### Adjustment of biaxial strain in the (001) plane to reach a set minimum direct gap for SiGeO4 (C2)

The question was at which biaxial strain in the (001) plane the minimum direct gap of SiGeO4 (C2) would be 4.46 eV, with a tolerance of 0.01 eV. It was answered by runs with PBEsol+D3(BJ) in GPAW. The geometries used here came from an earlier relaxation with PBE. Only the settings 0, +1.5, +3 and +4.5 % were open to calculation.

The run at 0 % came first and gave 4.51 eV. The value from the first run was too high, and that run had already used a setting at the limit of the range. This left settings on one side only. The run with +3 % gave 4.38 eV. A linear estimate from the last two runs gave about +1.2 %, and the calculation was therefore made at +1.5 %, the nearest setting, yielding 4.46 eV. This lay within the tolerance, and no further settings were tried.